To establish the biaxial strain in the (100) plane at which the volume per atom of CdCu2SnO4 (C2/m) equaled 13.677 Å³ to within 0.030 Å³, a series of PBEsol calculations was run in VASP 6.6.1. Only the settings -3.6, -2.4, -1.2 and 0 % were available for the calculations.

We started at 0 % and obtained 13.927 Å³. The value obtained so far was too high. Since stretching a crystal usually gives it more volume, the search moved to −2.4 %, which gave 13.462 Å³. A linear estimate based on the last two runs gave about −1.3 %, and the next calculation was made at the nearest setting, −1.2 %. It gave 13.694 Å³. With this value within the tolerance, the search ended.